The question addressed here is at which thickness of a film with (10-10) faces the ionisation energy of MgO (wurtzite) reaches 5.890 eV, within 0.008 eV, and calculations with VASP 6.6.1 at the LDA level are used to answer it. The crystal structures used here had previously been relaxed with PBEsol. Because runs can be performed only at 5.7, 8.6, 11.4 and 14.3 Å, the discussion that follows is confined to these settings.

At 8.6 Å, the initial calculation yields 5.773 eV. Being too low, the value calls for a second run to find the direction, and at 5.7 Å this yields 5.896 eV. Since this meets the target of 5.890 eV within the tolerance, the search ended here, having required two runs in all.